## Tuning the volume per atom of Mg4H2O5 (P-3m1) through the strain along [1-100] under uniaxial stress

The task was to set the strain along [1-100] under uniaxial stress so that Mg4H2O5 (P-3m1) had a volume per atom of 8.395 Å³, within 0.004 Å³. Calculations with PET-OMAD-S+D3(BJ) in UPET 0.3.1 answered it. The answer had to come from runs at 0, +0.5, +1 and +1.5 %. Those were the only settings allowed.

The first run was at 0 %. It gave 8.313 Å³. Stretching a crystal usually gives it more volume. The value so far was too low, so this fixed the side to search. We ran +1 % and obtained 8.367 Å³. A straight line through the last two runs reached the target at about +1.52 %. The nearest available setting was +1.5 %. It gave 8.394 Å³. That fell within the tolerance. No further run was needed.